## In-plane stress of ZrO2 (P2_1/c) as a function of biaxial strain in the (001) plane

Question: at which biaxial strain in the (001) plane does the in-plane stress of ZrO2 (P2_1/c) reach -11.0 GPa, within 1.0 GPa? We answer this with PET-MAD-S 1.6 calculations in UPET. Runs can be done at -3, -1.5, +1.5 and +3 % and nowhere else. Any answer has to come from one of these settings.

Starting point: +1.5 %. This gives 5.6 GPa. The search stands at a value that is too high. It is known that more stretching needs more tensile stress. Following that, the next setting is -3 %. It gives -11.6 GPa. This matches -11.0 GPa within the tolerance. No further runs are needed. An interpolation between runs places the exact value of -11.0 GPa at about -2.84 %.